Which of the crystals of two elements meets a set shear modulus

We search 12 crystals of two elements for one with a shear modulus of 39 GPa, within 5 GPa, computing candidates one by one with PBE in CP2K. For each candidate, the volume per atom from earlier calculations is as follows.

| candidate | structure | volume per atom (Å³) |
|---|---|---|
| NbMo | CsCl type | 17.0 |
| FeS2 | Pnnm | 13.7 |
| AlAs | zinc blende | 23.6 |
| SnC7 | P-43m | 8.1 |
| MgTe | zinc blende | 35.3 |
| Al2Ru | antifluorite | 16.9 |
| WC | rock salt | 10.4 |
| SiGe | Pmna | 22.1 |
| SiGe | Pmma | 22.0 |
| WP2 | P-6m2 | 16.7 |
| TiAl | P4/mmm | 16.2 |
| CeO2 | fluorite | 13.7 |

For crystals of two elements, earlier results mostly pair a larger volume per atom with a lower shear modulus. Candidates are picked with this in mind. The first candidate is SiGe (Pmna), with a shear modulus of 56 GPa. Too high. Moving to a larger volume per atom, we try AlAs (23.6 Å³) and get 41 GPa. The search is therefore over: this crystal meets 39 GPa.